Calculations with G0W0+BSE, performed in VASP, are used to determine the biaxial strain in the (001) plane at which the refractive index at 589 nm with excitons of HgI (I4/mmm) equals 3.22 to within 0.01. The crystal structures used in these calculations had previously been relaxed with HSE06+D3. Calculations are available only at the following settings: -3, -2, -1 and 0 %.

The initial setting is -2 %. This gives 3.30.
The result lies above the target. To establish which way to proceed, the calculation is repeated at -3 %, with the result 3.38.
A linear estimate from the two latest runs gives approximately -1.0 %. The nearest available setting is -1 %, where the result is 3.22.
This agrees with the target of 3.22 within the tolerance, and the search ends after three runs.